Candidates for a target effective hole mass among crystals that contain silicon

This memo records a search among 10 crystals that contain silicon for an effective hole mass of 0.41 mₑ within 0.10 mₑ, calculating one candidate at a time with PBE in GPAW 26.7.0 with local orbitals. The geometries used here come from an earlier relaxation with PBEsol. Minimum direct gap for each candidate, from earlier calculations:

| candidate | minimum direct gap (eV) |
|---|---|
| Si14GeSn (P-42m) | 0.379 |
| Si3SnO8 (C2) | 3.578 |
| ZrHfSiGeO8 (I-4m2) | 4.915 |
| Si3CO8 (Cmmm) | 1.981 |
| SiSnC2 (P3m1) | 2.125 |
| HfTiSiGeO8 (I-4m2) | 2.678 |
| HfSiGeSnO8 (I-4m2) | 2.783 |
| SiSn3C4 (P-43m) | 1.780 |
| SnSiO4 (P2) | 2.360 |
| Ge2SiN4 (Pm) | 2.980 |

For crystals that contain silicon, earlier results show that those with a larger minimum direct gap mostly have a larger effective hole mass. The next candidate is chosen on this basis.

Starting with ZrHfSiGeO8, the calculated effective hole mass is 2.46 mₑ. Since the value exceeds the target, Ge2SiN4 is chosen next for its smaller minimum direct gap of 2.980 eV. Result: 1.44 mₑ. To bring the value down, a crystal with a smaller minimum direct gap is taken: Si3CO8, at 1.981 eV. Its result is 1.37 mₑ. The last value is too high. Moving to a smaller minimum direct gap, the next candidate is Si14GeSn, with 0.379 eV. It gives 0.21 mₑ. The last value is too low. Moving to a larger minimum direct gap, the next candidate is SiSn3C4, with 1.780 eV. It gives 0.49 mₑ. This crystal is the one sought. The search is complete.